Searching crystals of space group I4/mmm for a target density

The aim was to find, among 13 crystals of space group I4/mmm, a crystal whose density equals 5.36 g/cm³ to within 0.20 g/cm³. Each candidate was calculated in turn using SevenNet-l3i5 in SevenNet 0.13.0. Below, the candidates are listed together with their previously known mean atomic mass.

```
candidate   mean atomic mass (u)
Zr3C2N                        52
La2MgO4                       52
MgCd2N2                       55
Co3NiSi8                      38
Sr2CuO4                       43
Ni4Ru5                        82
Al4Co2RhRu                    54
BaSrNbAlO6                    44
Co2NiCu                       60
Cd2SiO4                       45
LaPt2B2C                      94
NiCu2                         62
Ta2O5                         63
```

Among crystals of space group I4/mmm, earlier results show that a higher mean atomic mass generally goes with a higher density. This trend guided the choice of candidates. The search started with BaSrNbAlO6, yielding 5.65 g/cm³. To lower the value, a candidate with a lower mean atomic mass was selected. Sr2CuO4, with 43 u, gave 5.30 g/cm³. This crystal thus satisfies the target of 5.36 g/cm³ and concludes the search.